At which biaxial strain in the (001) plane does Al2NiRu (P4/mmm) reach a volume per atom of 12.66 Å³, within 0.03 Å³? We answer that by running MACE-MPA-0 calculations in MACE 0.3.16. The runs are limited to -1.6, -0.8, 0, +0.8 and +1.6 %, with nothing in between.

At 0 %, the result is 12.90 Å³.

The value so far is too high, and we know that stretching a crystal usually gives it more volume. That points us to -0.8 %, which gives 12.77 Å³.

If you draw a straight line through the last two points, it reaches the target near -1.48 %. So we go to -1.6 %, the closest available, and get 12.65 Å³.

That's within the tolerance of the target, so we can stop here.